The question is which of 9 tungsten vacancies has a defect formation energy of 5.162 eV to within 0.060 eV. The defect formation energy is obtained candidate by candidate from PBE+D3(BJ) calculations in GPAW 26.7.0. Earlier calculations provide the outward shift of the neighbours for each of the candidates, which we collect in the table below.

```
candidate,crystal structure,defect,mean outward shift of neighbours (Å)
TaWS4,P-6m2,"W vacancy, cell of 23 atoms",0.036
NbWSe2S2,P3m1,"W vacancy, cell of 23 atoms",0.013
TaNbW2Se8,P-6m2,"W vacancy, cell of 35 atoms",0.014
NbWS4,P-6m2,"W vacancy, cell of 23 atoms",0.037
WMoTeS3,P3m1,"W vacancy, cell of 23 atoms",-0.039
WMoSe2S2,P3m1,"W vacancy (next to 6 Se), cell of 35 atoms",-0.103
WSeS,Cm,"W vacancy (next to 1 S and 5 Se), cell of 23 atoms",-0.026
WMoS4,P-6m2,"W vacancy, +3% biaxial strain in the (0001) plane, cell of 23 atoms",0.038
WMoSeS3,P3m1,"W vacancy (site 1 of 2), cell of 35 atoms",0.031
```

Among tungsten vacancies, a larger outward shift of the neighbours has mostly gone together with a higher defect formation energy in earlier results. This trend, which we apply only within tungsten vacancies, guides our choice.

The W vacancy in WMoSeS3 is calculated first, and its defect formation energy is 6.411 eV.

That is too high, so the next candidate should have a smaller outward shift of the neighbours: the W vacancy in WMoTeS3, with −0.039 Å, which gives 3.389 eV.

Taking the last two results as points on a straight line places the target at an outward shift of the neighbours near 0.002 Å. With 0.013 Å, the W vacancy in NbWSe2S2 is the nearest remaining candidate. It gives 5.241 eV.

The result is too high, so we pick the W vacancy in WSeS, which has a smaller outward shift of the neighbours of −0.026 Å. Its calculation gives 4.782 eV.

After four runs, the search stops without finding the crystal it was meant to find. The rule behind the search and the values obtained so far place the wanted outward shift of the neighbours between −0.026 Å and 0.013 Å, but no remaining candidate has an outward shift of the neighbours in that range. Of the crystals computed, the W vacancy in NbWSe2S2 came closest, with 5.241 eV.